Among 12 crystals that contain arsenic, the question is which has a bulk modulus of 63.0 GPa, within 1.0 GPa. To answer it, candidates are calculated in turn with MACE-MPA-0 in MACE.

Previous calculations provide the formation energy of each candidate. They are listed in the table below.

| candidate | formation energy (eV/atom) |
|---|---|
| Al2SbAs (Cm) | -0.30 |
| GaAlAs2 (P3m1) | -0.42 |
| In6As5P (Cm) | -0.24 |
| Na2MnCoAs2 (P-4m2) | -0.37 |
| InBSbAs (Pmm2) | 0.20 |
| In5Sb2As3 (I-4m2) | -0.18 |
| BiSbAsPO10 (P1) | -1.52 |
| AlGa2In3As4P2 (C222) | -0.31 |
| BaZn2AsP (P3m1) | -0.64 |
| LaFe2As2 (I4/mmm) | -0.67 |
| MgCdGe2As4 (I-4) | -0.18 |
| Al2Ga2In4SbAs7 (Amm2) | -0.28 |

For crystals that contain arsenic, previous results suggest a simple guide: where the formation energy is higher, the bulk modulus is mostly lower. The candidates are picked with this in mind. First calculated is Al2SbAs, and the result is 61.6 GPa. That is too low, so the next candidate has a lower formation energy: AlGa2In3As4P2, with -0.31 eV/atom. It gives 63.0 GPa. This crystal meets the target of 63.0 GPa, and the search stops after two runs.